Runs with LDA in the unnamed code are used to find a crystal with a minimum direct gap of 3.0 eV, within 0.1 eV. There are 11 crystals of space group I-42m to choose from, and they are calculated one at a time. Previous calculations provide the mean nearest-neighbour distance of all candidates. The table below lists them.

| candidate | mean nearest-neighbour distance (Å) |
|---|---|
| SrCaSn2O6 | 2.1210 |
| Cs2RbTaSe8 | 2.6225 |
| SrTiAl2O6 | 1.9376 |
| SrHfAl2O6 | 1.9568 |
| Cs2RbTaO8 | 1.8484 |
| SrAl2SnO6 | 1.9625 |
| LuScAl2O6 | 1.9082 |
| SrCaHf2O6 | 2.1356 |
| SrCaPb2O6 | 2.2034 |
| LuYAl2O6 | 1.9346 |
| SrZrAl2O6 | 1.9583 |

For crystals of space group I-42m, earlier results link mean nearest-neighbour distance and minimum direct gap. A higher value of one mostly comes with a lower value of the other. The choice of candidates follows this. Cs2RbTaSe8 is calculated first. It gives 0.8 eV. The value is below the target. The next candidate should have a smaller mean nearest-neighbour distance. SrCaPb2O6 has 2.2034 Å, and it gives 0.3 eV. Contrary to the rule of thumb, SrCaPb2O6 moved the result away from the target. Other factors besides the mean nearest-neighbour distance play a part. The search goes on from here. To raise the result, a crystal with a smaller mean nearest-neighbour distance is chosen, namely Cs2RbTaO8 at 1.8484 Å, and it yields 3.6 eV. The last two results define a straight line. It reaches the target at a mean nearest-neighbour distance of about 1.9129 Å. LuScAl2O6 is nearest among those left, at 1.9082 Å, and it gives 3.0 eV. The target of 3.0 eV is reached within the tolerance. This crystal is the answer, found after four runs.